To find which of 15 crystals that contain niobium reaches a formation energy of -1.1282 eV/atom within 0.0500 eV/atom, the candidates are calculated one by one with PET-OMat-S in UPET.

Earlier calculations give the mean nearest-neighbour distance of each candidate, as listed below.

| candidate | mean nearest-neighbour distance (Å) |
|---|---|
| Ta2Nb3VN6 (P3m1) | 2.20 |
| TaNb4N5 (P-6m2) | 2.24 |
| Zr2NbN3 (Cmcm) | 2.24 |
| Hf3NbC4 (R-3m) | 2.30 |
| Nb2MoSi6 (C222) | 2.57 |
| NbAlRhMo (P4mm) | 2.70 |
| BaNbIr6Si4 (P6/mmm) | 2.56 |
| Ti2NbMoSi8 (C222) | 2.53 |
| YNbMo4 (F-43m) | 2.85 |
| Nb3Ru3CN5 (P4mm) | 2.12 |
| NbMo7N8 (P3m1) | 2.17 |
| Ta2Nb2SbAs4P3 (Cm) | 2.60 |
| TaNbNiMo3 (Cmm2) | 2.64 |
| NbRu3Si2 (P4/mmm) | 2.56 |
| TaNbAsP (Pc) | 2.57 |

The choice of the next candidate draws on earlier results for crystals that contain niobium: there, a larger mean nearest-neighbour distance mostly accompanies a higher formation energy.

With YNbMo4 as the first candidate, the result is 0.0916 eV/atom. The result is too high, so the next candidate should have a smaller mean nearest-neighbour distance: TaNb4N5, at 2.24 Å, which gives -1.1617 eV/atom. With this result inside the tolerance, the search among crystals ends after two runs.